We want to know at which strain along [100] under uniaxial stress the volume per atom of Ta3VO10 (Pm) comes to 13.563 Å³, allowing a deviation of 0.020 Å³. Calculations with PBE in VASP give the answer. The runs can only be made at the following settings: -2, -1, 0, +1 and +2 %.

A first calculation at 0 % yields 13.731 Å³.

To correct a value that is too high, we use the fact that stretching a crystal usually gives it more volume. This leads to −2 %, and the run gives 13.560 Å³. That is close enough to 13.563 Å³, and no further runs are needed.